# Tuning the maximum zone-centre phonon frequency without LO shift of ScInN2 (P4/mmm) through the strain along [100] under uniaxial stress

The target is a maximum zone-centre phonon frequency without LO shift of 498.8 cm⁻¹ for ScInN2 (P4/mmm). A deviation of up to 0.4 cm⁻¹ is acceptable. We change the strain along [100] under uniaxial stress and calculate with PBEsol in Quantum ESPRESSO. Keep in mind that only a few settings are available. They are -1.5, -1, -0.5 and 0 %.

At 0 %, the first calculation yields 506.7 cm⁻¹. The first run sat at one end of the range of settings, and its result came out too high. That leaves settings on one side only. The next run, at -1 %, gives 501.3 cm⁻¹. The last two runs define a straight line. That line hits the target near -1.46 %. We run at -1.5 %, the nearest setting, and obtain 498.6 cm⁻¹. That is what we wanted. The target of 498.8 cm⁻¹ is reached within the tolerance, and the search ends after three runs.